The task is to find, among 8 films that contain cadmium, a crystal whose ionisation energy is 5.817 eV within 0.030 eV. I run HSE06 in the unnamed code for one candidate after another. I took crystal structures that had already been relaxed with PBE. Here is the band gap of each candidate, as known from previous calculations.

| candidate | crystal structure | film | band gap (eV) |
|---|---|---|---|
| MgCd3O4(010) | Cm | 8.9 Å | 2.216 |
| Cd2Hg2SeS3(11-20) | P3m1 | 10.7 Å | 2.076 |
| In4CdAs4S(11-20) | R3m | 6.5 Å | 1.245 |
| Mg3Zn4Cd2O9(010) | – | 15 Å, Cd at the surface | 2.269 |
| CdTe(10-10) | wurtzite | 12.1 Å | 1.968 |
| ZnCd4Te5(100) | Imm2 | 9.2 Å | 2.210 |
| MgZn3Cd2O6(100) | C2 | 15.2 Å | 2.219 |
| Cd5Te4Se(11-20) | R3m | 9.2 Å | 2.092 |

To pick candidates, I rely on what earlier results show for films that contain cadmium: those with a larger band gap mostly have a higher ionisation energy.

1. Starting with In4CdAs4S(11-20), I find 5.400 eV.
2. This is too low, so I take a crystal with a larger band gap next: CdTe(10-10), whose band gap is 1.968 eV. It gives 5.802 eV.

This is the crystal I was after, which ends the search.